A band gap of 4.6 eV, within 0.2 eV, was sought among 11 crystals of space group P2_1/c by calculating one candidate at a time with LAK in VASP. Prior to these calculations, the structures were relaxed with r2SCAN.

The following table gives the known mean atomic mass of every candidate.

| candidate | mean atomic mass (u) |
|---|---|
| NaHSeO4 | 23.9 |
| IrSnSe | 130.0 |
| Ba2TaBiO6 | 76.1 |
| ZrO2 | 41.1 |
| RhBi2 | 173.6 |
| TaFeO4 | 50.1 |
| LuScAl2O6 | 37.0 |
| MnSe2O6 | 34.3 |
| ZrSiO4 | 30.6 |
| LaYAl2O6 | 37.8 |
| ZnSnN2 | 53.0 |

Among crystals of space group P2_1/c, a higher mean atomic mass has been found in earlier results to go mostly with a smaller band gap, and the choice of candidates was guided accordingly. The calculation for MnSe2O6, taken first, gave 2.0 eV. As the value fell short of the target, NaHSeO4, whose mean atomic mass is lower at 23.9 u, was calculated next and gave 4.5 eV. Since the result corresponds to the target of 4.6 eV, this crystal was taken as the one sought.